Here we search 8 crystals of two elements for an effective electron mass of 0.269 mₑ, allowing 0.010 mₑ. The calculations use GLLB-SC in GPAW 26.7.0 and treat one candidate at a time. The crystal structures were not relaxed with the same method. That step had already been done with PBEsol.

From earlier calculations, the minimum direct gap of each candidate is already known. The values are listed below.

```
candidate           minimum direct gap (eV)
InF3 (R-3c)                             7.9
ZnTe (zinc blende)                      2.1
Ga2O3 (R-3c)                            5.1
AlF3 (R-3c)                            13.5
KO (P6_3/mmc)                           5.3
GaF3 (R-3c)                             9.0
CsF (rock salt)                        10.6
SiC (wurtzite)                          5.5
```

For crystals of two elements, earlier results suggest a simple trend: the minimum direct gap and the effective electron mass tend to rise together, so a larger minimum direct gap mostly means a larger effective electron mass. We let this trend guide the search.

We start the search with GaF3 and obtain 0.570 mₑ. This is too high, so we turn to a crystal with a smaller minimum direct gap: SiC, whose minimum direct gap is 5.5 eV. It gives 0.367 mₑ. From a linear estimate based on the last two runs, the target should lie at a minimum direct gap near 3.8 eV. The closest candidate left is Ga2O3, with 5.1 eV. Its result is 0.272 mₑ. This is close enough to the target, so we have found the crystal in question.